Which of 10 films that contain lithium has a minimum direct gap of 4.366 eV, to within 0.100 eV? Each candidate is calculated in turn with r2SCAN in the unnamed code. Each candidate's mean nearest-neighbour distance is already known from earlier work and is given in the table below.

```
candidate,crystal structure,film,mean nearest-neighbour distance (Å)
CaLi2SiO4(100),I-42m,12.6 Å,1.790
Li5Zn7Cu2P7(110),–,"14 Å, Cu at the surface",2.424
Li2GeO3(100),Cmc2_1,4.8 Å,1.783
Li2ClF(110),P4/mmm,11.8 Å,2.142
Li2SnN2(11-20),P-3m1,9.8 Å,2.058
Li2O(010),Pnma,9.3 Å,1.880
Li2ScInO4(100),I-4m2,4.2 Å,2.097
Na5LiC6(010),Imm2,12.1 Å,1.876
BaLi2GeS4(100),I-42m,6.7 Å,2.376
NaLi2Sc3N3Cl3(010),Cm,10.0 Å,2.175
```

Earlier results for films that contain lithium show that those with a larger mean nearest-neighbour distance mostly have a smaller minimum direct gap, which guides the choice of candidate. Starting with NaLi2Sc3N3Cl3(010), the result is 2.807 eV. The value is below the target. The next candidate has a smaller mean nearest-neighbour distance: Li2SnN2(11-20), at 2.058 Å, which gives 1.189 eV. Contrary to the rule of thumb, Li2SnN2(11-20) takes the value further from the target. Evidently the mean nearest-neighbour distance is not the only factor. As the result is too low, the search moves to a smaller mean nearest-neighbour distance, choosing Li2GeO3(100) (1.783 Å). This gives 4.442 eV. The search is complete after three runs, as this is the crystal sought.